Task: find the strain along [110] under uniaxial stress that brings the uniaxial stress of GaP (zinc blende) to -0.63 GPa (tolerance 0.20 GPa). Method: SevenNet-0, program: SevenNet 0.13.0. Runs can be carried out at -2, -1, +1 and +2 % and at no other setting.

First run: +1 %, result 0.76 GPa. The value so far is too high. Since more stretching needs more tensile stress, the next run uses -1 %. It gives -0.76 GPa. The deviation from the target -0.63 GPa is within the tolerance. The search ends here. Interpolation places exactly -0.63 GPa at roughly -0.83 %.